At which strain along [100] under uniaxial stress does the mean nearest-neighbour distance of Ti2TaNbW4 (P2/m) come to 2.750 Å? The answer is found by calculations with PET-OMat-S in UPET 0.3.1. A deviation of up to 0.001 Å is accepted. The available settings are limited to -0.75, 0, +0.75 and +1.5 %.

Run one uses -0.75 %. It yields 2.756 Å. An extreme setting was used first. Its result is too high. This leaves the settings on one side only. The workflow selects 0 % from them and obtains 2.754 Å.

Fitting a straight line to the last two runs gives an estimate of +1.50 %. The run is made at +1.5 %, the nearest available setting. The result is 2.745 Å. The last two results define a straight line. This line meets the target at about +0.67 %. The next run uses the nearest setting, +0.75 %, and gives 2.750 Å. This value lies within the tolerance. The search is complete after four runs.